Aim: find which of 11 crystals that contain oxygen reaches a density of 7.472 g/cm³, give or take 0.200 g/cm³. Method PBEsol, program Quantum ESPRESSO, one crystal at a time. For all candidates the mean atomic mass is known beforehand, as listed here:

```
candidate	structure	mean atomic mass (u)
VSnO4	Pmn2_1	38.9
SrCaMn2O6	P4/mmm	33.4
WMoO4	P2_1/c	57.3
SrHfO3	P4mm	62.8
SrSeO4	F-43m	38.4
GaInCu2W4O16	C2	54.3
LiCuO	I4/mmm	28.8
K3NaTeSO8	P3m1	30.6
La2AlInO6	R-3	51.6
LaAlPbO4	I4mm	62.4
MgMnO3	I4/mcm	25.4
```

Among crystals that contain oxygen, a higher mean atomic mass has mostly gone with a higher density in earlier results, so I let the mean atomic mass guide my choice.

First candidate: SrSeO4. Its density comes out as 3.698 g/cm³. Too low. I switch to a higher mean atomic mass, choosing SrHfO3 at 62.8 u: 7.518 g/cm³. It matches 7.472 g/cm³ within the tolerance, so this is the crystal I wanted.